Finding the strain along [100] under uniaxial stress that gives FeCoB (Amm2) the wanted maximum atomic spin moment

The task is to find the strain along [100] under uniaxial stress at which the maximum atomic spin moment of FeCoB (Amm2) reaches 2.09 μB, within 0.01 μB. We answer this with PBE calculations in VASP. The settings we are able to run are -3, -1.5, 0, +1.5 and +3 %, and no others.

The first setting is 0 %, which gives 2.17 μB. Since the value is too high and one run gives no direction, we try +1.5 % next, which gives 2.23 μB. A straight line through the last two runs reaches the target at about -2.0 %. The nearest setting available is -1.5 %, which gives 2.09 μB. That is close enough to 2.09 μB, and the search ends after three runs.